This search aims to identify, among 11 yttrium-doped crystals that contain oxygen, one whose change in volume per atom equals 1.444 % within 0.200 %. The change in volume per atom of each candidate is computed individually with MACE-MPA-0 in MACE 0.3.16. The distance to the site's neighbours of each candidate is known from earlier calculations and is listed below.

```
candidate  crystal structure                                                               defect  mean distance to neighbours (Å)
SrSiO3      cubic perovskite                                            Y-doped, cell of 40 atoms                           2.5457
Sc6TeO12                 R-3                                            Y-doped, cell of 38 atoms                           2.2718
LuPO4               I4_1/amd                                            Y-doped, cell of 36 atoms                           2.3452
ScSbO4                  Cmmm                                            Y-doped, cell of 24 atoms                           2.2310
HfO2                P4_2/nmc  Y-doped, +0.75% biaxial strain in the (001) plane, cell of 24 atoms                           2.2745
MgZn2O3                   Cm                                            Y-doped, cell of 36 atoms                           2.1677
LaMg2TaO6                R-3                                            Y-doped, cell of 40 atoms                           2.3197
KSrVO4                  Pnma                                            Y-doped, cell of 28 atoms                           2.5148
Hf2SiSnO8              I-4m2                                            Y-doped, cell of 24 atoms                           2.1958
BaTiO3                  P4mm                                            Y-doped, cell of 40 atoms                           2.8037
ZrSiO4              I4_1/amd                                            Y-doped, cell of 48 atoms                           2.3384
```

For yttrium-doped crystals that contain oxygen, the change in volume per atom is mostly smaller where the distance to the site's neighbours is larger, according to earlier results. This relation informs the selection. The search starts with Y-doped SrSiO3, for which the calculation gives -0.628 %. Since the value falls short of the target, the next candidate should have a smaller distance to the site's neighbours. The calculation for Y-doped LaMg2TaO6, whose distance to the site's neighbours is 2.3197 Å, gives -1.338 %. The value for Y-doped LaMg2TaO6 lies further from the target than before, although the rule of thumb suggested otherwise. Factors other than the distance to the site's neighbours therefore play a role. The search is continued. Because the result lies below the target, the choice falls on a crystal with a smaller distance to the site's neighbours, namely Y-doped MgZn2O3 (2.1677 Å). The calculated value is 3.150 %. From the last two results, a straight line gives a distance to the site's neighbours of about 2.2255 Å as the estimate for the target. The candidate closest to it among those remaining is Y-doped ScSbO4 (2.2310 Å), for which the calculation gives 3.181 %. With Y-doped ScSbO4, the search moved away from the target rather than toward it, in contradiction to the rule of thumb. Evidently more than the distance to the site's neighbours is involved. The search is carried on from here. Because the result lies above the target, the choice falls on a crystal with a larger distance to the site's neighbours, namely Y-doped HfO2 (2.2745 Å). The calculated value is 1.401 %. This lies within the tolerance, and the crystal is accordingly the one being looked for.